### BaSi2 (CdI2 type): reaching a target mean nearest-neighbour distance by varying the biaxial strain in the (10-10) plane

For BaSi2 (CdI2 type), the task is to find the biaxial strain in the (10-10) plane at which the mean nearest-neighbour distance comes to 2.700 Å, give or take 0.001 Å. The runs were done with PBEsol in the unnamed plane-wave code. Since the calculations can only be done at -1.5, -0.75, 0, +0.75 and +1.5 %, the question really comes down to which of these settings gets closest.

A first run at +0.75 % gives 2.697 Å.

The current result is too low, and stretching a crystal usually moves its atoms apart. Putting those two together, the next setting to try was +1.5 %. It gave 2.700 Å.

So +1.5 % does it, with 2.700 Å against a target of 2.700 Å. In total the search needed two runs.